### Locating the share of Te replaced by Se that yields a desired density for SnSb2Te4 (C2/m)

Using VASP with rev-vdW-DF2, we search for the share of Te replaced by Se that brings the density of SnSb2Te4 (C2/m) to 6.29 g/cm³ within 0.01 g/cm³. No setting other than 0, 8.3, 41.7 and 75 % can be sampled.

At 75 %, the initial calculation yields 6.02 g/cm³.

The first run used a setting at one end of the available range and gave a value below the target, so only settings on one side remain. The next run, at 8.3 %, gives 6.29 g/cm³.

This value falls inside the tolerance, which concludes the search.